The aim is to find the share of Cd replaced by Hg at which LaCd (CsCl type) has a density of 7.3 g/cm³ within 0.1 g/cm³, using PBEsol calculations in VASP 6.6.1. Runs are available only at 0, 33.3, 66.7 and 100 %.

At 100 %, the starting point, the result is 10.0 g/cm³. With the first run at an end of the range and its result too high, the remaining candidates lie on one side. 33.3 % is run next and gives 8.2 g/cm³. The last step went the right way but not far enough, so the next run is at 0 %. It gives 7.3 g/cm³. The result matches the target of 7.3 g/cm³ within the tolerance, so the search stops after three runs.